I searched 10 crystals of space group F-43m for a density of 3.67 g/cm³, allowing 0.20 g/cm³ either way, calculating one candidate at a time with PET-MAD-S 1.6 in UPET.

Each candidate is listed below with its mean atomic mass, known in advance.

```
candidate,mean atomic mass (u)
Sc2AuSn,101.40
MgCdAuSn,113.10
NaTlGeF6,46.00
CsNaGeF6,38.06
CsKSnCl6,55.94
LiInPtSn,108.89
SrCaZrTiO6,36.28
Li2AlAg,37.18
CsRbAgBiF6,64.92
LaYMgOs,110.59
```

Among crystals of space group F-43m, the earlier calculations mostly pair a higher mean atomic mass with a higher density. I applied this rule only to crystals of space group F-43m when choosing the next candidate.

1. The first candidate was MgCdAuSn. Its density came out as 8.84 g/cm³.
2. Too high. I picked CsNaGeF6 next, with a lower mean atomic mass of 38.06 u, and obtained 3.73 g/cm³.

The value is close enough to 3.67 g/cm³, so this crystal is the one I wanted, found after two runs.